## Searching crystals of space group I-42m for a desired Debye temperature

Among 11 crystals of space group I-42m, we look for one with a Debye temperature of 231 K, within 3 K, calculating the Debye temperature with r2SCAN in the unnamed code for one candidate at a time. Earlier calculations give the volume per atom for every candidate, as summarised in the following table.

```json
[
  {"candidate": "Ag2HgSiTe4", "volume per atom (Å³)": 31.6},
  {"candidate": "Li2HgSiTe4", "volume per atom (Å³)": 30.6},
  {"candidate": "In4GeSb2Se", "volume per atom (Å³)": 32.5},
  {"candidate": "Li2HgSiSe4", "volume per atom (Å³)": 24.0},
  {"candidate": "Na3BiO4", "volume per atom (Å³)": 16.8},
  {"candidate": "Ga4GeSb2Se", "volume per atom (Å³)": 26.3},
  {"candidate": "Cu2HgSiTe4", "volume per atom (Å³)": 28.0},
  {"candidate": "Th4As3PTe4", "volume per atom (Å³)": 27.4},
  {"candidate": "Ca2AlAgTe4", "volume per atom (Å³)": 37.3},
  {"candidate": "Zn2AlAgTe4", "volume per atom (Å³)": 29.6},
  {"candidate": "K2AlInTe4", "volume per atom (Å³)": 34.0}
]
```

For crystals of space group I-42m, earlier results indicate that the Debye temperature is mostly lower where the volume per atom is larger. We rely on this when choosing candidates.

1. For Zn2AlAgTe4, the first candidate, we obtain 213 K.
2. The value lies below the target, so we move to Cu2HgSiTe4, whose smaller volume per atom of 28.0 Å³ should help. It gives 212 K.
3. The result for Cu2HgSiTe4 moved away from the target, against the rule of thumb, so the volume per atom is not all that matters here. We continue the search. Since the value is too low, the next candidate should have a smaller volume per atom. We chose Ga4GeSb2Se, with 26.3 Å³, and found 282 K.
4. From a linear estimate based on the last two results, the target corresponds to a volume per atom near 27.5 Å³. The closest remaining candidate is Th4As3PTe4 (27.4 Å³), which yields 231 K.

This is within the tolerance of the target value, so this crystal is the one we were looking for, found after four runs.